To find the share of Se replaced by S that brings the maximum zone-centre vibration frequency of GaCuSe2 (I-42d) to 372 cm⁻¹, within a tolerance of 4 cm⁻¹, a sequence of HSEsol calculations was run with the unnamed code. Because runs can be performed only at 0, 25, 50, 75 and 100 %, the discussion that follows is confined to these settings.

The opening run is made at 25 % and returns 346 cm⁻¹. The result falls short of the target, but one run alone does not reveal which way to move, so a further calculation at 50 % follows and gives 358 cm⁻¹. A linear estimate based on the two latest runs gives roughly 79 %, and the calculation at the closest available setting, 75 %, returns 366 cm⁻¹. A straight line through the last two runs reaches the target at about 94 %, and the nearest available setting, 100 %, gives 375 cm⁻¹. Since this meets the target of 372 cm⁻¹ within the tolerance, the search ended here, having required four runs in all.